We set out to find which pressure gives GeSn2 (P-3m1) a lattice parameter c of 10.7676 Å, within 0.0100 Å, by calculating with PET-OMAD-S in UPET. Any answer has to come from a short list, since runs are available at 0, 1.5, 3 and 4.5 GPa and nowhere in between.

A first calculation at 0 GPa comes out at 10.8635 Å. At this point the value is too high. It is well established that pressure usually shortens the lattice parameters, so 3 GPa is the sensible next step. It gives 10.6627 Å.

A linear estimate from the last two runs points to roughly 1.4 GPa, so the next run is at 1.5 GPa, the nearest available, giving 10.7608 Å. This falls within the tolerance of the target, and the search ends after three runs.

For reference, all the runs are gathered in the table that follows, in the order they were made.

```
pressure (GPa)    c (Å)
0               10.8635
3               10.6627
1.5             10.7608
```